The aim is a volume per atom of 15.99 Å³ for SiGePb2N4 (P3m1), with a tolerance of 0.04 Å³. The required biaxial strain in the (0001) plane is located by a series of PBE+D3(BJ) calculations in VASP. The settings considered here are restricted to -1, 0, +1 and +2 %.

An initial run is made at −1 % and results in 15.44 Å³.

It is known that stretching a crystal usually gives it more volume. With the current value too low, the calculation was therefore repeated at +1 %, which yielded 16.01 Å³.

This lies within the tolerance, and the search was concluded after two runs.